Target: a mean nearest-neighbour distance of 2.6711 Å, within 0.0100 Å, among 8 crystals that contain mercury. Candidates are calculated sequentially with MS-B86bl in VASP.

Each candidate's mean atomic mass has already been determined and is shown in the following table.

```
candidate,structure,mean atomic mass (u)
HgPb3S4,P-43m,119
ZnHgSeS,P3m1,94
Hg3PbS4,P-43m,117
Hg3Te2Se,Imm2,156
HgS,zinc blende,116
CdHgSeS,P3m1,106
MgHg2O3,P3m1,79
HgPbS2,P-4m2,118
```

Among crystals that contain mercury, a higher mean atomic mass has mostly gone with a larger mean nearest-neighbour distance in earlier results. The search uses this to decide which candidate to try.

First, Hg3PbS4 is calculated, giving 2.6320 Å.

Since the value is too low, HgPb3S4 is tried next because of its higher mean atomic mass of 119 u. Its result is 2.7146 Å.

The result lies above the target. We therefore move to a lower mean atomic mass and try HgPbS2 (118 u), which gives 2.6733 Å.

This is the crystal the search was looking for, so it ends here.